Screening of crystals of space group P6_3/mmc for a target density

A density of 10.973 g/cm³, within 0.600 g/cm³, is sought among 15 crystals of space group P6_3/mmc. For this purpose, the candidates are calculated individually with VASP at the PBE level.

The following table gives the known mean atomic mass of each candidate.

| candidate | mean atomic mass (u) |
|---|---|
| Re2C | 128 |
| ZnPb3 | 172 |
| Pt2Si | 139 |
| AlSn2N | 70 |
| MnGaPt | 107 |
| TiAs | 61 |
| YCuO2 | 46 |
| ZrWN2 | 76 |
| Au2Bi | 201 |
| K3As | 48 |
| NiPtSi | 94 |
| Ir2N | 133 |
| Li2AgP | 38 |
| CdPd2 | 108 |
| Li3Bi | 57 |

For crystals of space group P6_3/mmc, a higher mean atomic mass has been found in earlier results to go mostly with a higher density, and the selection was guided accordingly.

The search is started with Re2C, which gives 18.187 g/cm³. With the result above the target, TiAs is selected next for its lower mean atomic mass of 61 u. This yields 5.840 g/cm³. Based on a straight line through the last two values, the target lies at a mean atomic mass of approximately 89 u. The closest candidate not yet calculated is NiPtSi, at 94 u, and its result is 12.139 g/cm³. Assuming a linear relation between the last two points, the target corresponds to a mean atomic mass of roughly 88 u. Among the candidates left, ZrWN2 is closest at 76 u, and it yields 11.138 g/cm³. This crystal is thus the one sought, and no further candidates were calculated. In total, four runs were made.